# Search over pressure for a prescribed volume per atom of NiSi (Pnma)

At which pressure does the volume per atom of NiSi (Pnma) come to 11.717 Å³ within 0.030 Å³? This was determined from a series of r2SCAN calculations performed with VASP. Runs are available at 0, 3, 6 and 12 GPa and at no other settings.

At 0 GPa, the calculated value is 11.896 Å³. The current value is too high. As pressure lowers the volume per atom, the appropriate next setting is 3 GPa, and this yields 11.702 Å³. This meets the target within the tolerance, and the search is therefore complete.